Which strain along [100] under uniaxial stress gives SrCaTi2O6 (Pmm2) the right minimum direct gap

So, for SrCaTi2O6 (Pmm2): which strain along [100] under uniaxial stress brings its minimum direct gap to 2.29 eV, to within 0.01 eV? We'll work it out with PBE, using Quantum ESPRESSO. The runs are limited to 0, +0.75, +1.5 and +2.25 %, with nothing in between.

First try: +0.75 %, which gives 2.34 eV. The value is above the target, but one run doesn't tell us which way to move. At 0 % we get 2.40 eV. A linear estimate based on the last two runs says about +1.37 %. The nearest setting we have is +1.5 %, giving 2.29 eV. That lands inside the tolerance around the target of 2.29 eV, so we stop.